# How to find the pressure that gives Ba3ZnP2S (P4/mmm) a wanted minimum direct gap

Here we search for the pressure that gives Ba3ZnP2S (P4/mmm) a minimum direct gap of 0.786 eV, with a tolerance of 0.007 eV, by running PBE calculations in GPAW. Runs are available at 0, 0.5, 1 and 1.5 GPa and at no other settings.

A first calculation at 1.5 GPa yields 0.730 eV. The value from the first run, made at the end of the range, is too low. The remaining settings all lie on one side, so 1 GPa comes next. It yields 0.771 eV.

That was a step the right way but too small. Going on to 0.5 GPa gives 0.806 eV. The search ends without a match. The settings 0.5 GPa and 1 GPa sit next to each other, and the target of 0.786 eV falls between their results, yet both miss the tolerance. Of the two, 1 GPa comes closest with 0.771 eV. If we draw a straight line between the two results, it meets the target at roughly 0.79 GPa.